Question: at which biaxial strain in the (110) plane does the mean nearest-neighbour distance of ZnCo3Ni3Pd (P4mm) reach 2.4351 Å, within 0.0020 Å? We answer this with PBEsol calculations in VASP 6.6.1. Runs are only possible at -1.5, -1, -0.5 and 0 %.

We start at 0 %. The result is 2.4659 Å. So far the result is too high. From physics, stretching a crystal usually moves its atoms apart. The next setting is chosen on the side this points to. -0.5 % gives 2.4553 Å. Drawing a straight line through the last two results gives about -1.45 %. The next run is at -1.5 %, the nearest option. The result is 2.4340 Å. This matches 2.4351 Å within the tolerance. No further runs are needed.